Among 9 crystals that contain magnesium, a crystal with an elastic constant C44 of 15.17 GPa, within 2.00 GPa, was sought by calculating the elastic constant C44 of one candidate after another with SevenNet-l3i5 in SevenNet 0.13.0. The mean nearest-neighbour distance of each candidate is known from earlier calculations and is listed in the following table.

| candidate | structure | mean nearest-neighbour distance (Å) |
|---|---|---|
| Mg2SiGeO6 | R3 | 1.867 |
| MgPbSeS | R3m | 2.784 |
| Mg11Co2 | I-43m | 2.792 |
| MgPbSeS | P4/mmm | 2.885 |
| MgCd3Se2S2 | R3m | 2.591 |
| LiMgF3 | cubic perovskite | 2.116 |
| Mg2Hg2SeS3 | P3m1 | 2.545 |
| Mg2PbO4 | spinel | 2.107 |
| MgHg3Se2S2 | R3m | 2.614 |

Earlier results for crystals that contain magnesium show that those with a larger mean nearest-neighbour distance mostly have a lower elastic constant C44, and this trend guided the choice. For MgHg3Se2S2, the first crystal calculated, the elastic constant C44 is 12.36 GPa. The result lies below the target, and the search moves to a smaller mean nearest-neighbour distance. For MgCd3Se2S2 (2.591 Å) the calculation yields 13.95 GPa. This crystal is therefore the one that was sought, and the search ended there.